Question: what share of Ti replaced by Ta gives Ti3InC (Pm-3m) a lattice parameter a of 4.2014 Å, within 0.0009 Å? The runs below use PBEsol as implemented in VASP 6.6.1. I can run calculations only at the following settings: 0, 4.17, 8.33 and 16.67 %.

I start at 4.17 % and obtain 4.2040 Å. This is too high. A single run does not tell me the direction, so I add a run at 16.67 % and get 4.2161 Å. A linear estimate from the two latest runs gives about 1.5 %. The closest setting I can use is 0 %. It gives 4.1997 Å. The search ends without a match. Results for 0 % and 4.17 %, adjacent settings, fall on either side of 4.2014 Å, and both are outside the tolerance. 0 % comes closest at 4.1997 Å. Interpolating linearly between them, I estimate the target setting at about 1.6 %.